The question is which strain along [100] under uniaxial stress brings the transverse strain of CdGeP2 (I-42d) to -0.488 % within 0.050 %. I calculate this with r2SCAN in GPAW. My calculations cover -1.5, -0.75, +0.75 and +1.5 % and nothing else.

I start at -1.5 %, which gives 0.527 %. So far the result is too high, and a crystal that is stretched in one direction usually shrinks across it. I therefore tried -0.75 % next and got 0.262 %. From a straight line through the last two points, the target should lie at about +1.37 %. The closest setting I can use is +1.5 %, and it gives -0.508 %. That is close enough to the target of -0.488 %, and the search ends here.

The following table gives every run from the steps above, listed in the order I ran them.

| strain (%) | transverse strain (%) |
|---|---|
| -1.5 | 0.527 |
| -0.75 | 0.262 |
| 1.5 | -0.508 |